The question is at which pressure the minimum direct gap of ZnCdSn2O4 (Imm2) comes to 1.39 eV to within 0.01 eV. It is answered by calculations with HSE06@PBE in GPAW 26.7.0. The structures used here come from an earlier relaxation carried out with r2SCAN+D3(BJ). The available settings are limited to 0, 1.5, 3 and 6 GPa, and each run uses one of these.

Starting at 0 GPa, the calculation yields 1.50 eV. The first run used an end setting of the range and its result was too high, so only settings on one side remain. The next is 1.5 GPa, which gives 1.44 eV. On a linear estimate the target lies at about 2.8 GPa. Of the settings available, 3 GPa is nearest. It gives 1.39 eV. The result agrees with the target of 1.39 eV to within the tolerance, so the search is complete after three runs.